Choosing the strain along [010] under uniaxial stress that gives V2MoO8 (Cmm2) a target band gap

The band gap of V2MoO8 (Cmm2) is to be brought to 2.72 eV, within 0.01 eV, by choosing the strain along [010] under uniaxial stress. Calculations use HSE12 in VASP. Structure relaxation had been done separately with r2SCAN. Only the settings -2.25, -1.5, -0.75 and 0 % are available for calculation.

The search starts at 0 %, which gives 2.64 eV.

A value that is too low at the end of the range leaves only one direction open. This was the case for the first run. The next run used -0.75 %. The calculation gave 2.68 eV.

A linear estimate gives about -1.50 %. The nearest setting that can be used is -1.5 %. It gives 2.72 eV.

The deviation from 2.72 eV is within the tolerance. In total, the search took three runs.